Searching crystals that contain potassium for a target minimum direct gap

The aim is to find, among 11 crystals that contain potassium, one whose minimum direct gap is 2.359 eV to within 0.200 eV. Each candidate is calculated in turn with WC, using ABINIT 10.8.3.

From earlier calculations, the volume per atom is already known for every candidate:

```
candidate         structure  volume per atom (Å³)
KLiTe                P4/nmm                29.363
KGeI3      cubic perovskite                40.018
K2Te           antifluorite                44.601
KLiSe                P4/nmm                24.007
KBr               rock salt                35.605
KSrCO3F               P-6m2                15.900
KMgF3      cubic perovskite                12.784
KO                 P4_2/mnm                21.675
KLiS                 P4/nmm                21.176
KF                rock salt                18.937
KTaO3      cubic perovskite                12.702
```

For crystals that contain potassium, earlier calculations suggest that the volume per atom and the minimum direct gap tend to move in opposite directions: a larger volume per atom mostly means a smaller minimum direct gap. That guides which candidate to try.

1. First up is KBr, with a minimum direct gap of 4.361 eV.
2. Being too high, this points towards a larger volume per atom. The candidate K2Te, with a volume per atom of 44.601 Å³, gives 2.239 eV.

This crystal meets the requirement, which finishes the search after two runs.